## Finding the pressure at which ZrTi2GeO8 (Cm) has a given lattice parameter a

Find the pressure for which the lattice parameter a of ZrTi2GeO8 (Cm) equals 10.48 Å, within 0.01 Å. The calculations use PET-OMat-S and run in UPET. A calculation is possible at 0, 2.5, 5 and 10 GPa, but at no other setting.

At 0 GPa, the first calculation gives 10.77 Å. We have a value that is too high. It is known that pressure usually shortens the lattice parameters. This points to 5 GPa as the next setting. That run gives 10.63 Å. A linear estimate from the last two runs gives about 10.4 GPa. The nearest available setting is 10 GPa. There we get 10.48 Å. This meets the target of 10.48 Å within the tolerance. The search took three runs.